**Finding the biaxial strain in the (0001) plane that gives Cd4TeSe3 (P3m1) a chosen strain normal to the plane**

In this part I wanted to find out at which biaxial strain in the (0001) plane the strain normal to the plane of Cd4TeSe3 (P3m1) reaches 1.061 %, within 0.200 %. To answer this I ran calculations with PBE in VASP. Runs were possible only at -2.4, -1.2, +1.2 and +2.4 %, so I had to choose from these values.

I started at +2.4 % and got -1.946 %. The value so far was too low. Since a crystal that is stretched in a plane usually gets thinner across it, I moved to +1.2 %, which gave -0.979 %. I drew a straight line through my last two results, which crosses the target near -1.3 %. The nearest setting available was -1.2 %, giving 1.012 %. Because this result is within the tolerance of the target, I did not need any further runs.

For reference, the table gives each of these runs in the sequence I ran them.

| strain (%) | normal strain (%) |
|---|---|
| 2.4 | -1.946 |
| 1.2 | -0.979 |
| -1.2 | 1.012 |